The aim is to locate the pressure for which the density of V2GeSn (Pmmm) comes to 8.331 g/cm³ within 0.030 g/cm³, using PBEsol in Quantum ESPRESSO. Only 0, 4, 8 and 12 GPa are available as settings for the runs.

At 0 GPa, the first result is 7.743 g/cm³.

Because pressure raises the density, a result that is too low points toward 8 GPa. Running that setting gives 8.151 g/cm³.

A linear estimate from the last two results points to roughly 11.5 GPa. Running at 12 GPa, the nearest setting to that, gives 8.331 g/cm³.

That meets the target within the tolerance, so we can stop here.